Target ionisation energy in films that contain cadmium: candidate search

Search among 9 films that contain cadmium for an ionisation energy of 5.815 eV, within 0.050 eV. Method: PBE+D3(BJ) in VASP, one candidate per run. Geometry relaxation was done separately, with PBEsol.

For each candidate, the band gap is already available from earlier calculations. Values are listed below.

<table>
<tr><th>candidate</th><th>crystal structure</th><th>film</th><th>band gap (eV)</th></tr>
<tr><td>Cd2PCl(11-20)</td><td>P3m1</td><td>8.6 Å</td><td>0.94</td></tr>
<tr><td>Zn3Cd2S5(11-20)</td><td>R3m</td><td>5.9 Å</td><td>2.32</td></tr>
<tr><td>Cd5TeSeS3(11-20)</td><td>R3m</td><td>8.5 Å</td><td>1.47</td></tr>
<tr><td>ZnCd4Se3S2(100)</td><td>Imm2</td><td>8.3 Å</td><td>1.65</td></tr>
<tr><td>CdGeAs2(110)</td><td>I-42d</td><td>8.4 Å</td><td>0.57</td></tr>
<tr><td>Cd2SnO4(010)</td><td>Pbam</td><td>5.0 Å</td><td>0.95</td></tr>
<tr><td>CdPbS2(10-10)</td><td>R-3m</td><td>3.5 Å</td><td>0.64</td></tr>
<tr><td>ZnCd2SeS2(100)</td><td>Imm2</td><td>4.1 Å</td><td>2.21</td></tr>
<tr><td>CdBiBrO2(010)</td><td>P2_1/m</td><td>4.2 Å</td><td>3.06</td></tr>
</table>

Among films that contain cadmium, a larger band gap mostly goes with a higher ionisation energy, according to earlier results. The search uses this.

Candidate 1, Cd5TeSeS3(11-20): ionisation energy 5.623 eV.

That is too low. Next comes a crystal with a larger band gap: ZnCd4Se3S2(100), at 1.65 eV. It gives 5.811 eV.

This crystal matches the target of 5.815 eV. The search ends after two runs.